# The ionisation energy of films with (10-11) faces and the search for a match

We want a crystal with an ionisation energy of 4.479 eV, to within 0.200 eV, from a list of 13 films with (10-11) faces. The calculations, with HSE06@PBE in GPAW 26.7.0, go one candidate at a time. These calculations start from structures that had already been relaxed, using PBEsol rather than the method applied here.

For each of the candidates, the band gap is known from previous calculations:

| candidate | crystal structure | film | band gap (eV) |
|---|---|---|---|
| SrSb2O6(10-11) | P-31m | 3.5 Å | 3.6 |
| GaInO3(10-11) | R-3 | 8.6 Å | 2.7 |
| C(10-11) | R-3 | 13.4 Å, H-capped | 3.7 |
| Li2SnN2(10-11) | P-3m1 | 7.5 Å | 1.9 |
| La2O3(10-11) | P-3m1 | 11.8 Å | 2.2 |
| CaCd2Sb2(10-11) | P-3m1 | 14.2 Å | 1.0 |
| Al2O3(10-11) | R-3c | 3.9 Å | 5.2 |
| NaNbO3(10-11) | R-3 | 17.7 Å | 5.8 |
| SrCd2As2(10-11) | P-3m1 | 3.4 Å | 1.4 |
| AlGaO3(10-11) | R-3 | 16.1 Å | 4.6 |
| Ga2O3(10-11) | R-3c | 6.2 Å | 4.4 |
| Si(10-11) | P6_3/mmc | 10.3 Å, H-capped | 1.5 |
| Y2TeO6(10-11) | R-3 | 14.7 Å | 4.7 |

For films with (10-11) faces, earlier results suggest a useful rule: where the band gap is larger, the ionisation energy is mostly higher too. This helps decide which candidate to try.

We start with SrSb2O6(10-11). Its ionisation energy is 7.803 eV. This is too high, so the next candidate should have a smaller band gap: CaCd2Sb2(10-11), with 1.0 eV. It gives 4.596 eV. The search stops at CaCd2Sb2(10-11), whose result of 4.596 eV meets the target, after two runs.